### Biaxial strain in the (001) plane required for a target volume per atom in TiSi2 (Fddd)

The biaxial strain in the (001) plane that brings the volume per atom of TiSi2 (Fddd) to 14.18 Å³ ± 0.02 Å³ is sought, using SevenNet-l3i5 in SevenNet 0.13.0. Only the following settings are available for runs: 0, +0.5, +1 and +1.5 %.

A first calculation at +0.5 % yields 14.27 Å³. Stretching a crystal usually gives it more volume. As the value is too high, 0 % is the next setting to try. It gives 14.17 Å³. With this result inside the tolerance, the search ends. It took two runs. Exactly 14.18 Å³ corresponds to roughly +0.050 %, by interpolation between the runs.